The aim is to find the pressure at which the mean nearest-neighbour distance of GaAl3N4 (Pm-3m) comes to 2.0370 Å, within 0.0020 Å. Calculations with PBEsol in CP2K are used for this. Runs may be made at 0, 4, 8 and 16 GPa. No other settings are possible.

The initial run at 16 GPa gives a value of 2.0177 Å. It is known that pressure usually brings the atoms closer together. With the current value too low, this points to 8 GPa as the next setting, which gives 2.0361 Å. This agrees with the target of 2.0370 Å within the tolerance. The search stops.